## The strain along [11-20] under uniaxial stress at which HgS (wurtzite) reaches a set maximum zone-centre phonon frequency without LO shift

At which strain along [11-20] under uniaxial stress does the maximum zone-centre phonon frequency without LO shift of HgS (wurtzite) come to 280.8 cm⁻¹, within 0.5 cm⁻¹? The search answers this with PET-MAD-S 1.6 calculations in UPET 0.3.1. Calculations are available only at -3.6, -2.4, -1.2 and 0 %.

At 0 %, the first run gives 278.3 cm⁻¹.

The first run used an extreme setting. Its value was too low. Only settings on one side remain. The next run uses -1.2 %. It gives 281.1 cm⁻¹. This is within the tolerance. The search ends here.